We look among 9 crystals of space group P3m1 that contain arsenic for one with a density of 5.4 g/cm³, within 0.1 g/cm³. The candidates are calculated one after the other with r2SCAN+rVV10, using VASP.

The candidates, with their known mean atomic mass, are listed in the following table.

| candidate | mean atomic mass (u) |
|---|---|
| Al2GaSbAs2 | 65.9 |
| AlGa2As3 | 65.2 |
| Al2GaAs3 | 58.1 |
| Al2GaAs2P | 50.8 |
| Al3SbAs2 | 58.8 |
| AlBBiAs | 80.4 |
| Al2SbAs | 62.7 |
| TiAsCl | 52.7 |
| AlGa2SbAs2 | 73.0 |

Among crystals of space group P3m1 that contain arsenic, a higher mean atomic mass has mostly gone together with a higher density in earlier results, and this is used to choose among the candidates.

First, Al2GaAs2P is calculated, giving 3.9 g/cm³.

Since the value falls short of the target, the next candidate should have a higher mean atomic mass. This is AlGa2SbAs2, at 73.0 u, which yields 4.9 g/cm³.

Assuming a straight line through the last two results gives an estimated mean atomic mass of 84.1 u. Of the candidates still open, AlBBiAs, with 80.4 u, is closest. It gives 6.1 g/cm³.

The search ends here without a match. Judging by the results so far and the rule that guided the search, the crystal sought should have a mean atomic mass between 73.0 u and 80.4 u, yet none of the candidates still untried falls in that range. The closest result was that of AlGa2SbAs2, at 4.9 g/cm³.